This search goes through 10 sheets that contain tellurium to find an electron affinity of 4.425 eV, within 0.050 eV. We calculate the electron affinity with HSE06@PBE in GPAW 26.7.0 for one crystal at a time. We use crystal structures that PBE+D3(BJ) relaxed beforehand. Earlier calculations give the band gap of each candidate, as the following table lists.

```
candidate             form  band gap (eV)
WTeSe             4 layers          1.044
W2TeSe3           2 layers          1.482
Sb2Te3            3 layers          0.515
Bi2Sb4Te6Se3  single layer          1.146
MoTeS             4 layers          0.542
PtTe2         single layer          0.968
GaTe              3 layers          1.034
Ga2Te2ICl         2 layers          2.440
TeO2              2 layers          3.397
Bi2Te2Se          3 layers          0.606
```

Earlier results for sheets that contain tellurium show that those with a larger band gap mostly have a smaller electron affinity, and this guides the choice of the next candidate. For WTeSe, the first candidate, the calculated electron affinity is 3.198 eV. The result lies below the target. We therefore turn to MoTeS, whose band gap of 0.542 eV is smaller, and obtain 4.765 eV. A linear estimate from the last two results points to a band gap near 0.651 eV. The closest remaining candidate is Bi2Te2Se (0.606 eV), which yields 4.521 eV. This is too high, so the next candidate has a larger band gap: PtTe2, with 0.968 eV. It gives 3.943 eV. The search ends here without a match. The results so far, together with the rule that guides the search, place the wanted crystal at a band gap between 0.606 eV and 0.968 eV, but none of the untried candidates falls in that range. The closest result is that of Bi2Te2Se, at 4.521 eV.